The volume per atom of HfTiSi2Ge2 (C2) as a function of biaxial strain in the (001) plane

To pin down the biaxial strain in the (001) plane at which HfTiSi2Ge2 (C2) had a volume per atom of 16.27 Å³, within 0.04 Å³, a series of MACE-MPA-0 runs was made in MACE 0.3.16. Only a fixed set of settings was available for the simulations: -1.2, 0, +1.2 and +2.4 %.

The first run, at 0 %, gave 16.00 Å³.
The value so far was too low. Since stretching a crystal usually gives it more volume, the next run used +2.4 %, which gave 16.60 Å³.
According to a linear estimate from the last two points, the target lay at about +1.1 %. The run at +1.2 %, the nearest setting, gave 16.29 Å³.
That settled it. The result lay within the tolerance, and three runs had been enough.